# Target minimum direct gap within crystals of space group P3m1: candidate search

The minimum direct gap is calculated with r2SCAN in the unnamed code for one candidate at a time, until one of 12 crystals of space group P3m1 gives 0.67 eV within 0.08 eV.

The table below lists the formation energy of every candidate, as obtained in earlier calculations.

```
candidate	formation energy (eV/atom)
GaB2SbP2	-0.0231
Cd6Te3Se2S	-0.6442
YAlAsN	-1.3192
YGa2BN4	-0.5473
Sc4AlBN6	-1.4340
Pb6TeSe5	-0.5348
AlAgO2	-2.1206
YAl3In2N6	-0.8222
ScAl2BN4	-1.2249
B2PN	-0.2859
MgCd3Te2Se2	-0.7723
LaAlO3	-2.9696
```

Earlier results for crystals of space group P3m1 show that those with a higher formation energy mostly have a smaller minimum direct gap. This is used to guide the choice of candidates.

ScAl2BN4 is calculated first, giving 2.76 eV.

This is too high, so a crystal with a higher formation energy is taken next: GaB2SbP2, with −0.0231 eV/atom. It gives 0.64 eV.

With two runs made in total, this crystal is identified as the one sought.